Finding the strain along [110] under uniaxial stress at which Ta5Ge3 (I4/mcm) reaches a target volume per atom

I search for the strain along [110] under uniaxial stress that brings the volume per atom of Ta5Ge3 (I4/mcm) to 16.87 Å³ ± 0.01 Å³, calculating with PBE in the unnamed plane-wave code. The settings I can compute are limited to -1, -0.5, 0, +0.5 and +1 %.

I start at -0.5 % and obtain 16.76 Å³. Result so far: too low. It is known that stretching a crystal usually gives it more volume, which points to 0 %. That run gives 16.80 Å³.

The linear estimate from the last two runs is about +0.88 %. I run the closest setting, +1 %, and get 16.87 Å³. The value is close enough to 16.87 Å³, so I end the search after three runs.